## Searching over thickness of a film with (11-20) faces for a target minimum direct gap in MgZnSeS (P3m1)

Our question: at what thickness of a film with (11-20) faces does the minimum direct gap of MgZnSeS (P3m1) reach 3.55 eV, within 0.03 eV? We answer it with HSE06@PBE calculations in GPAW 26.7.0. A note on structures. These were relaxed with PBE before the calculations here. The available settings are 4.1, 6.1, 8.1 and 10.1 Å. No values in between can be computed here.

The first run is at 4.1 Å. It gives 4.06 eV. The first run sat at the edge of the available settings. Its result was too high, so every remaining candidate lies on one side. We try 6.1 Å and get 3.62 eV.

The value improved but has not reached the target. We push on to 8.1 Å. This gives 3.53 eV. That is within the tolerance, so the search ends.